# A search of crystals that contain niobium for a chosen formation energy

A formation energy of -1.0373 eV/atom, within 0.0900 eV/atom, is sought among 14 crystals that contain niobium. The formation energy of each candidate is obtained separately from a PBE calculation in VASP.

For each candidate, the table gives the mean atomic mass, which is known in advance.

| candidate | structure | mean atomic mass (u) |
|---|---|---|
| TaNb2CN2 | Cm | 67.80 |
| Nb2Pd3Te8 | Pbam | 117.37 |
| TaNbV2C4 | P4/mmm | 52.97 |
| Nb3V2N5 | C2/m | 45.06 |
| ZrNbF6 | Fm-3m | 37.26 |
| Nb2WMo | Pmm2 | 116.40 |
| NbPtSe2S2 | Imm2 | 85.01 |
| TaNbMoP3 | P3m1 | 77.12 |
| ZrNbCN | P3m1 | 52.54 |
| NbW3Si6Ge2 | C2/m | 79.85 |
| Ta2NbVO8 | Cmm2 | 52.81 |
| Nb4CN3 | Pm-3m | 53.21 |
| TaNbCN | Imm2 | 74.97 |
| TaNb3C2N2 | Pmm2 | 63.96 |

Among crystals that contain niobium, a higher mean atomic mass has generally gone together with a higher formation energy in earlier results, which helps to decide which candidate to try.

1. First to be calculated is TaNbMoP3, which comes out at -0.8666 eV/atom.
2. That is too high, so a crystal with a lower mean atomic mass is chosen next: TaNbCN, whose mean atomic mass is 74.97 u. It gives -0.7286 eV/atom.
3. Contrary to the rule of thumb, TaNbCN took the result further from the target, which shows that the mean atomic mass does not decide the matter alone. The search goes on. To bring the result down, a crystal with a lower mean atomic mass is needed, and TaNb2CN2, with a mean atomic mass of 67.80 u, gives -0.8776 eV/atom.
4. Following a straight line through the last two results, the target should lie at a mean atomic mass of about 60.12 u. The nearest candidate still available is TaNb3C2N2, with 63.96 u, and it gives -0.8524 eV/atom.
5. For TaNb3C2N2 the result departed from the target against expectation, showing that the mean atomic mass is only part of the picture. The search carries on from here. Since the result lies above the target, the next candidate should have a lower mean atomic mass. The crystal Nb4CN3, with 53.21 u, gives -0.9074 eV/atom.
6. As the result is too high, the search moves to a lower mean atomic mass and takes ZrNbCN (52.54 u), which comes out at -1.0689 eV/atom.

The value is close enough to the target of -1.0373 eV/atom, so the search ends with this crystal.